### Searching crystals of three elements for a target effective hole mass

Which of these 13 crystals of three elements has an effective hole mass of 1.138 mₑ, to within 0.060 mₑ? We find out by calculating candidates one after another with PBE in GPAW 26.7.0. We already have the band gap of every candidate from earlier calculations. The table sums it up.

```
candidate              band gap (eV)
AlCuS2 (I-42d)                  1.62
Mg5ZnO6 (P31m)                  2.95
GeSnSe4 (I-4)                   1.42
MgZn4O5 (Cm)                    1.07
Zn2CdS3 (P3m1)                  1.40
LiNbO3 (R-3)                    4.00
LiInTe2 (P-4m2)                 0.84
TiPtGe (half-Heusler)           0.86
Tl2ICl (P4/mmm)                 1.93
Mg6Te5S (Cm)                    2.01
CsReSe4 (I4_1/amd)              0.58
TiWO5 (Pmc2_1)                  2.26
CuAuI2 (P3m1)                   0.30
```

Among crystals of three elements, those with a larger band gap mostly have a larger effective hole mass as well, judging by earlier results. That shapes which candidate we try.

Starting with TiPtGe, we get an effective hole mass of 0.652 mₑ. We fell short, so the next pick has a larger band gap. That is Zn2CdS3, with 1.40 eV, giving 0.475 mₑ. The result for Zn2CdS3 moved away from the target, against the rule of thumb, so band gap is clearly not the whole story. We carry on. Since the value is too low, we try Mg6Te5S, which has a larger band gap of 2.01 eV. Result: 0.538 mₑ. The result is below target, so a larger band gap is called for. Mg5ZnO6 has 2.95 eV and comes out at 1.129 mₑ. This is the crystal we were looking for, so the search stops after four runs.